Sought is the one among 11 crystals of four elements whose band gap equals 3.1 eV within 0.1 eV. Each candidate is calculated in turn with LDA using VASP 6.6.1. Earlier calculations give the following values of mean nearest-neighbour distance for the candidates.

| candidate | structure | mean nearest-neighbour distance (Å) |
|---|---|---|
| MoSnTeS3 | P3m1 | 2.5910 |
| NaAg2AsS4 | I-42m | 2.3297 |
| V2W3C2N3 | Pm | 2.1105 |
| ScAl2InN4 | Pmmm | 2.1396 |
| Ga2Cu2Se3S | C2 | 2.2964 |
| Hf2Sn2Pb3C3 | R3m | 2.3802 |
| ZnSiSbAs | I2_12_12_1 | 2.4474 |
| GaInCdO4 | R3m | 2.0199 |
| Sr2NiWO6 | I4/m | 2.0498 |
| LaYAl2O6 | P4/mmm | 1.9901 |
| La2Sc2InN5 | C2/m | 2.2921 |

Guiding the choice is a trend seen in earlier results for crystals of four elements: a larger mean nearest-neighbour distance mostly goes with a smaller band gap.

The first candidate is Ga2Cu2Se3S, with a band gap of 0.4 eV. For GaInCdO4, chosen for its smaller mean nearest-neighbour distance of 2.0199 Å after a result that was too low, the calculation gives 0.7 eV. With the value below the target, LaYAl2O6 is tried next for its smaller mean nearest-neighbour distance of 1.9901 Å. The result is 3.1 eV. The target of 3.1 eV is met within the tolerance by this crystal, and no further candidates are needed.